We sought the biaxial strain in the (0001) plane at which the volume per atom of GaInTeSe (P-3m1) reaches 29.19 Å³, within 0.06 Å³, using PBE+D3(BJ) calculations in VASP. The calculations are limited to -1, 0, +1 and +2 %.

The initial run at 0 % resulted in 29.56 Å³. So far the result is too high. It is known that stretching a crystal usually gives it more volume. The search therefore moves to −1 %. There the value is 29.19 Å³. This run, at −1 %, gave 29.19 Å³ and met the target. In total, the search took two runs.